**Finding the share of F replaced by O that gives ScHF2 (P4/mmm) the wanted distance to the site's neighbours**

For ScHF2 (P4/mmm), I look for the share of F replaced by O that brings the distance to the site's neighbours to 1.888 Å, with a tolerance of 0.003 Å. Each run is a MACE-MPA-0 calculation in MACE 0.3.16. For this question, I am limited to 0, 6.25, 12.5 and 25 %.

My first run is at 25 %. The result is 1.530 Å. The first run sat at one end of the available settings and fell short. That leaves me settings on one side only. The next is 6.25 %, and it gives 1.898 Å. The runs at 6.25 % and 25 % bracket the target. A run at 12.5 %, in between, gives 1.890 Å. This result lies within the tolerance of the target value, so no further run is needed.